Finding a crystal with a target density among crystals of space group Pmm2 that contain iodine

Here the search runs over crystals, not settings: 8 crystals of space group Pmm2 that contain iodine, each calculated in turn with PBEsol in VASP 6.6.1, until one has a density of 3.936 g/cm³ within 0.050 g/cm³. Each candidate's mean atomic mass is already available:

| candidate | mean atomic mass (u) |
|---|---|
| CaCdAsI | 89 |
| CaMgAsI | 67 |
| SrZnAsI | 89 |
| CsGeI2Br | 108 |
| Cs2Pb2I3Br3 | 130 |
| CsSnIBrCl | 99 |
| BaPbPI | 126 |
| BaCaAsI | 95 |

In earlier results for crystals of space group Pmm2 that contain iodine, the density mostly rises with the mean atomic mass, so a higher mean atomic mass points to a higher density. This guides our choice. The first candidate is CsGeI2Br, with a density of 4.657 g/cm³. The result is above the target, so we move to a lower mean atomic mass. The crystal CaCdAsI, at 89 u, gives 3.949 g/cm³. That is close enough to the target of 3.936 g/cm³, so this crystal is the answer.